Among 8 crystals that contain nitrogen, I looked for one with a maximum zone-centre phonon frequency without LO shift of 522.7 cm⁻¹ to within 9.0 cm⁻¹, running HSEsol in the unnamed code on one candidate after the other.

The volume per atom of each candidate is already known from earlier calculations:

```
candidate  structure  volume per atom (Å³)
Y3ZnN          Pm-3m                 21.18
NbN          WC type                 10.50
Y3CdN          Pm-3m                 21.87
CuBC4N4        P-43m                 15.64
Y3MgN          Pm-3m                 22.69
Hf2N       CdI2 type                 15.24
Y3CuN          Pm-3m                 20.82
Zr2N       CdI2 type                 16.00
```

Earlier results for crystals that contain nitrogen show that those with a larger volume per atom mostly have a lower maximum zone-centre phonon frequency without LO shift. That guides the choice of the next candidate.

Starting with Y3MgN, the calculated maximum zone-centre phonon frequency without LO shift is 330.1 cm⁻¹. Since the value falls short, a candidate with a smaller volume per atom comes next. That is Y3ZnN (21.18 Å³), which gives 384.8 cm⁻¹. A straight line through the last two results puts the target at a volume per atom of about 17.37 Å³. Of the remaining candidates, Zr2N comes closest with 16.00 Å³, and it gives 527.4 cm⁻¹. With this result inside the tolerance, the search is complete after three runs.